Calculations with CHGNet 0.3.0 in the chgnet package were run to find the strain along [010] under uniaxial stress that brings the volume per atom of Hf3VO8 (C2/m) to 12.196 Å³, within 0.005 Å³. For this search, the permitted settings are 0, +1, +2 and +3 % and no others.

With the first setting, 0 %, the value is 12.091 Å³. Because stretching a crystal usually gives it more volume, a value that is too low calls for a move toward +2 %. The run there gives 12.161 Å³. The last two runs, joined by a straight line, point to about +3.0 %. Taking the nearest setting, +3 %, gives 12.193 Å³. Since the result falls within the tolerance of the target, the search ends.